The substitution energy is to be −3.221 eV, within 0.080 eV, for one of 11 oxygen-doped crystals that contain nitrogen. Candidates are calculated singly with PBE, using VASP 6.6.1. For reference, earlier calculations provide the change in volume per atom of every candidate:

```
candidate  crystal structure                     defect  change in volume (%)
ZrHf2CN                  R3m  O-doped, cell of 35 atoms                −0.145
Hf2SN2              P6_3/mmc  O-doped, cell of 30 atoms                 0.058
YAlInN3                 P3m1  O-doped, cell of 24 atoms                −0.031
AlGa3AsN3               P3m1  O-doped, cell of 32 atoms                 1.290
YSc4N5                  R-3m  O-doped, cell of 30 atoms                −0.298
YSc2N3                 P-3m1  O-doped, cell of 36 atoms                −0.245
Hf3TiN4                Pm-3m  O-doped, cell of 32 atoms                 0.334
Sc2InN3               I4/mmm  O-doped, cell of 30 atoms                 0.027
ZnGeN2                  P3m1  O-doped, cell of 36 atoms                 1.113
Y2CBrN3                 Cmmm  O-doped, cell of 28 atoms                −0.016
TaMoN2              P6_3/mmc  O-doped, cell of 32 atoms                 0.490
```

Among oxygen-doped crystals that contain nitrogen, a larger change in volume per atom has mostly gone with a higher substitution energy in earlier results, and we use this to choose.

The first candidate is O-doped Sc2InN3. Its substitution energy comes out at −2.542 eV. Too high. We therefore take O-doped YSc4N5, whose change in volume per atom is smaller (−0.298 %), and obtain −3.215 eV. This crystal therefore meets the requirement, which ends the search.